The aim is to find the biaxial strain in the (0001) plane that brings the strain normal to the plane of Si4Ge5Sn (R3m) to -0.786 % within 0.090 %, using PBEsol calculations performed in VASP 6.6.1. The available runs are restricted to the settings -2, -1, +1 and +2 %.

The search starts at +1 %, where the result is -0.446 %.

The last value was too high. Because a crystal that is stretched in a plane usually gets thinner across it, the search continued at +2 %, where the value is -0.832 %.

This meets the target within the tolerance, and the search is concluded.

The setting for exactly -0.786 %, interpolated between the runs, is about +1.88 %.